### Pressure as a control on the lattice parameter c of CsHf2InO6 (P4/mmm)

Using PBE in SIESTA 5.4.2, the pressure is varied until the lattice parameter c of CsHf2InO6 (P4/mmm) lies within 0.01 Å of 8.12 Å. Only the settings 0, 3, 6 and 9 GPa were available for the runs.

A first run is made at 0 GPa and gives 8.20 Å. The value so far is too high. Since pressure usually shortens the lattice parameters, the next setting is 6 GPa, which gives 8.12 Å. Here the target of 8.12 Å is met within the tolerance, after two runs in total.